Suppose we need the Fermi velocity of LiNi2Sn (Heusler) to be 5.114 ×10⁵ m/s, within 0.008 ×10⁵ m/s. We find the biaxial strain in the (110) plane that achieves this by calculating with PBE in SIESTA 5.4.2 at one setting after another. Only a fixed set of settings is available for the runs, namely -2, -1, 0, +1 and +2 %.

Our first calculation is at 0 %. The result is 5.067 ×10⁵ m/s. The value is below the target. With only one point we cannot yet say in which direction to move, so we try -1 % next and get 5.092 ×10⁵ m/s. From a linear estimate based on the last two runs, about -1.9 % should reach the target. The closest setting available is -2 %, giving 5.112 ×10⁵ m/s. That is close enough to the target of 5.114 ×10⁵ m/s, and no further runs were needed. In total the search took three runs.